# Zr2HfO6 (I4/mmm): locating the pressure that yields a chosen lattice parameter c

The aim is to find the pressure that brings the lattice parameter c of Zr2HfO6 (I4/mmm) to 15.1635 Å, within a tolerance of 0.0050 Å. The calculations are carried out with r2SCAN in VASP. The accessible settings are limited to 0, 1.5, 3, 4.5 and 6 GPa, and the answer is therefore confined to these values.

The series began at 0 GPa, with a result of 15.2188 Å. The present result is too high, and because pressure usually shortens the lattice parameters, the appropriate side of the range is clear. The next run, at 1.5 GPa, returned 15.1904 Å. According to a linear estimate based on the last two runs, the target lies at about 2.9 GPa. The nearest possible setting is 3 GPa, and it gave 15.1628 Å. The result agrees with the target of 15.1635 Å within the tolerance, so no further runs are needed. The search took three runs.

The runs described above are listed below in the order in which they were carried out.

| pressure (GPa) | c (Å) |
|---|---|
| 0 | 15.2188 |
| 1.5 | 15.1904 |
| 3 | 15.1628 |